Among 11 crystals that contain oxygen, we look for one with a minimum direct gap of 9.1 eV, within 0.1 eV. The minimum direct gap is calculated with mBJ using VASP, for one candidate after another. Before these calculations, the structures had been relaxed with another method, PBEsol.

The table below gives the known mean atomic mass of each candidate.

| candidate | mean atomic mass (u) |
|---|---|
| YGa2InO6 (R3) | 43.9 |
| VInO4 (I4_1/a) | 38.3 |
| TaNbAg2O6 (Amm2) | 58.6 |
| BiAsO4 (I4_1/a) | 58.0 |
| AlGaIn2O6 (Imm2) | 42.2 |
| TiPbSO2 (P4/mmm) | 63.8 |
| HfSn3O8 (C222) | 55.2 |
| ZrGe2SnO6 (Fm-3m) | 45.1 |
| Mg3ZnGe2O8 (R-3m) | 29.4 |
| SiO2 (I-42d) | 20.0 |
| ScTaGe2O6 (P4/mmm) | 46.7 |

The choice is guided by earlier results for crystals that contain oxygen. In these, a higher mean atomic mass mostly comes with a smaller minimum direct gap. Our first choice is YGa2InO6, and its minimum direct gap turns out to be 4.6 eV. As the value falls short of the target, a crystal with a lower mean atomic mass is chosen next. This is SiO2, at 20.0 u, and the result is 9.1 eV. This crystal therefore meets the target, and the search stops after two runs.